The question was at which strain along [001] under uniaxial stress the band gap of SiGe5N8 (Pm) would reach 2.54 eV, within 0.01 eV. Calculations with PBE+D2 in Quantum ESPRESSO were used to answer it. The atomic positions and cells had been relaxed with r2SCAN before the present calculations were made. Calculations could be performed at -0.75, 0, +0.75 and +1.5 %, and at these settings alone.

At 0 %, the first calculation yielded 2.58 eV.
As the result lay above the target and the direction was not yet known, a second run was made at +1.5 %. This gave 2.49 eV.
A straight line through the two most recent runs met the target at roughly +0.67 %. Since +0.75 % was the nearest available setting, it was taken next. It gave 2.54 eV.
This result met the target of 2.54 eV within the tolerance, which ended the search after three runs.